## Biaxial strain in the (001) plane as a control on the minimum optical phonon frequency of Si2N2O (Cmc2_1)

The aim here is to find the biaxial strain in the (001) plane at which Si2N2O (Cmc2_1) attains a minimum optical phonon frequency of 182.83 cm⁻¹, to within 0.90 cm⁻¹. The minimum optical phonon frequency is computed with MACE-MPA-0 in MACE. Calculations are available only at the following settings: 0, +1, +2 and +3 %.

At 0 %, the initial run returns 164.80 cm⁻¹. With the extreme setting already giving too low a value, the search can only proceed in one direction. The next run therefore uses +1 %, and the value it gives is 166.69 cm⁻¹. The direction was correct, though the step was not large enough. At +3 %, further on, the value is 183.11 cm⁻¹. This meets the target of 182.83 cm⁻¹ within the tolerance, which concludes the search after three runs. To reach exactly 182.83 cm⁻¹, an interpolation between the runs suggests a setting of about +2.97 %.

The following table summarizes each of the runs described above, in order of execution.

| strain (%) | min. optical phonon at Γ (cm⁻¹) |
|---|---|
| 0 | 164.80 |
| 1 | 166.69 |
| 3 | 183.11 |